The question was which of 12 crystals of three elements had a shear modulus of 43.9 GPa, within 3.0 GPa. It was answered by SevenNet-l3i5 calculations in SevenNet, one candidate after another.

The mean nearest-neighbour distance of each candidate was known from earlier calculations and is listed below.

```
candidate     structure  mean nearest-neighbour distance (Å)
ZnCuTe2            P3m1                                2.591
MgZnNi             Imma                                2.571
Ta3NbAl4         I4/mmm                                2.864
Al5Co2Cu3        P4/mmm                                2.539
PdIrGe           P4/nmm                                2.476
Sc6AlN7            C2/m                                2.183
Si6SnC5            P31m                                1.852
Nb4CN3            Pm-3m                                2.231
VRuSi      half-Heusler                                2.463
Ag8OF3            P-3m1                                2.426
TiAlAs2           P-4m2                                2.500
GeSnS2           P4/mmm                                2.831
```

The choice of the next candidate was guided by earlier results for crystals of three elements: in these, a larger mean nearest-neighbour distance was mostly found together with a lower shear modulus. The search started from Si6SnC5, which gave 68.8 GPa. To bring the value down, a larger mean nearest-neighbour distance was needed. Sc6AlN7, with a mean nearest-neighbour distance of 2.183 Å, came next and gave 136.8 GPa. Against expectation from the mean nearest-neighbour distance, the result for Sc6AlN7 moved away from the target. The search continued with other candidates. Since the value was too high, Ta3NbAl4 was calculated next, as its mean nearest-neighbour distance of 2.864 Å was larger. The result was 29.6 GPa. A straight line through the last two results put the target at a mean nearest-neighbour distance of about 2.773 Å. Of the crystals left, GeSnS2 came nearest (2.831 Å), and it gave 27.8 GPa. Contrary to the rule of thumb, GeSnS2 took the value further from the target. The mean nearest-neighbour distance alone did not decide the outcome, and the search went on. Being too low, this pointed to a crystal with a smaller mean nearest-neighbour distance. The choice was MgZnNi, with 2.571 Å, and it gave 42.4 GPa. The value was within the tolerance, so this crystal was taken as the result of the search.